# Which of the crystals that contain sodium has the wanted band gap

The target is a band gap of 4.4 eV, within 0.3 eV. There are 11 crystals that contain sodium to choose from. Candidates are calculated one by one, using G0W0@PBE in VASP. The crystal structures were relaxed beforehand with PBE. The table lists the mean atomic mass of each candidate. These values are already known.

| candidate | structure | mean atomic mass (u) |
|---|---|---|
| NaLiTa2O6 | R3 | 49 |
| NaH | rock salt | 12 |
| Cs2NaYF6 | Fm-3m | 49 |
| NaLiTa2O4 | P-3m1 | 57 |
| NaO | Immm | 19 |
| Na2TaNbS6 | R3 | 51 |
| NaIO4 | I4_1/a | 36 |
| Na2LiF3 | P-3m1 | 18 |
| NaNO2 | Imm2 | 17 |
| Na2TiCl6 | Fm-3m | 34 |
| Na3LiF4 | Pm-3m | 19 |

Earlier results for crystals that contain sodium show a trend. Those with a higher mean atomic mass mostly have a smaller band gap. This guides the choice. Na3LiF4 is calculated first. The result is 10.7 eV. That is too high. So the next crystal should have a higher mean atomic mass. The choice is Na2TaNbS6, with a mean atomic mass of 51 u. It gives 1.6 eV. Draw a straight line through the last two results. It reaches the target near a mean atomic mass of 41 u. The closest remaining candidate is NaIO4, with 36 u. Its result is 4.3 eV. This is the crystal we were looking for.